The aim is to find the thickness of a film with (001) faces at which the work function of TiN (rock salt) reaches 2.954 eV, within 0.010 eV. This is determined with PBE calculations in VASP 6.6.1. Runs are available at 4.3, 8.5, 12.8 and 17 Å and at no intermediate or further settings.

The run at 8.5 Å is the first and gives 2.792 eV. Because the value is too low and one point does not give the direction, the next run is at 12.8 Å. The result is 2.929 eV. The last step went in the right direction but not far enough, so the next run is at 17 Å. It gives 2.953 eV. With 2.953 eV at 17 Å, the target is met after three runs.